Target: a volume per atom of 27.41 Å³ (tolerance 0.10 Å³) for SrS (rock salt), adjusted through the biaxial strain in the (111) plane. Method: PET-MAD-S 1.6+D3(BJ), UPET. Calculations are available only at 0, +1.5, +3 and +4.5 %.

Starting at 0 %, the calculation gives 27.22 Å³. Because stretching a crystal usually gives it more volume and the present value is too low, setting +3 % was taken next. It gave 28.13 Å³. With the target between the values at 0 % and +3 %, the next setting is +1.5 %. The result is 27.70 Å³. Between the adjacent settings 0 % and +1.5 % the result passes the target of 27.41 Å³, but at neither setting is it within the tolerance. The best available setting is 0 % (27.22 Å³). Interpolating linearly gives approximately +0.6 %.